Which of 9 crystals of space group R3m has an estimated Vickers hardness of 7.4 GPa, within 0.5 GPa? To find out, I calculated the estimated Vickers hardness of the candidates one at a time with SevenNet-l3i5 in SevenNet. Earlier calculations provide the mean nearest-neighbour distance for all of the candidates, which I list here.

```
candidate  mean nearest-neighbour distance (Å)
AlBN2                                   1.6594
Ga7Sb2As5                               2.5070
Ga5SbAs3P                               2.4684
AlBP2                                   2.0572
InBSb2                                  2.4933
AlBAs2                                  2.2229
Ga7As5N2                                2.2523
Al5AsP4                                 2.3855
SiC                                     1.8952
```

The search was guided by a trend seen in earlier results for crystals of space group R3m, namely that a larger mean nearest-neighbour distance mostly comes with a lower estimated Vickers hardness. For Al5AsP4, the first candidate, the result was 5.9 GPa. This value is too low. A smaller mean nearest-neighbour distance was called for, so I chose Ga7As5N2, at 2.2523 Å, which gave 3.6 GPa. With Ga7As5N2 the result moved the wrong way, contrary to expectation from the mean nearest-neighbour distance. Other factors evidently play a part, and I carried on with the search. To bring the value up, the next crystal needed a smaller mean nearest-neighbour distance. I took AlBP2, with 2.0572 Å, and the result was 7.5 GPa. This is the crystal I was looking for, so the search ends here.